Calculations with PBEsol, run in VASP, can tell us at which biaxial strain in the (0001) plane the mean nearest-neighbour distance of MgPb2Se3 (P-3m1) comes to 2.912 Å, within a tolerance of 0.003 Å. It helps to keep in mind that the calculations cover just -2.4, -1.2, 0, +1.2 and +2.4 %, and nothing beyond these settings.

A first calculation at 0 % yields 2.907 Å.

It is known that stretching a crystal usually moves its atoms apart. Because the result obtained so far is too low, the next run uses +2.4 %, and it yields 2.933 Å.

The target is now enclosed by the results at 0 % and +2.4 %. The next step is +1.2 %, between them, which yields 2.920 Å.

The search ends without a match. Between 0 % and +1.2 %, which sit next to each other among the available settings, the result passes through 2.912 Å, but neither run lands close enough. Of the two, 0 % comes nearest, at 2.907 Å. Interpolating in a straight line suggests the target would be reached at about +0.5 %.